The question here is which of 13 crystals of space group I4_1/amd reaches a density of states near the Fermi level of 0.41 states/eV per atom, within 0.02 states/eV per atom. Candidates are calculated one after the other with WC, using FLEUR. The calculations use structures that had first been relaxed with PBEsol. The table below lists the mean atomic mass of each candidate, which was known before the search began.

```
candidate  mean atomic mass (u)
Sb                        121.8
AgSn                      113.3
NbCu                       78.2
NbO2                       41.6
AlAg                       67.4
Ge                         72.6
Si                         28.1
AgPt                      151.5
IrO2                       74.7
CuPt                      129.3
Al2N                       22.7
In                        114.8
Ti2N                       36.6
```

Among crystals of space group I4_1/amd, earlier results suggest that a higher mean atomic mass mostly goes with a higher density of states near the Fermi level. The search uses this to choose the next candidate.

The search starts with Al2N, whose density of states near the Fermi level turns out to be 0.38 states/eV per atom. To bring the result up, the search picks a crystal with a higher mean atomic mass: Si (28.1 u). It gives 0.36 states/eV per atom. Against the rule of thumb, the result moved away from the target with Si. The mean atomic mass does not account for everything, so the search goes on. To bring the result up, the search picks a crystal with a higher mean atomic mass: Ti2N (36.6 u). It gives 0.41 states/eV per atom. This crystal meets the target of 0.41 states/eV per atom, which ends the search.